# Biaxial strain in the (010) plane as a control parameter for the volume per atom of ZrHf2TiO8 (Cm)

At which biaxial strain in the (010) plane does ZrHf2TiO8 (Cm) reach a volume per atom of 13.619 Å³, within 0.030 Å³? We determine this by SevenNet-0 calculations with SevenNet. The runs can only be carried out at the following settings: -3, -2, -1 and 0 %.

Run 1 is made at -3 %. Result: 13.284 Å³.

Known from physics: stretching a crystal usually gives it more volume. With the current value too low, the search moves to -1 % and obtains 13.634 Å³. Since this value is within the tolerance, we stop here, after two runs.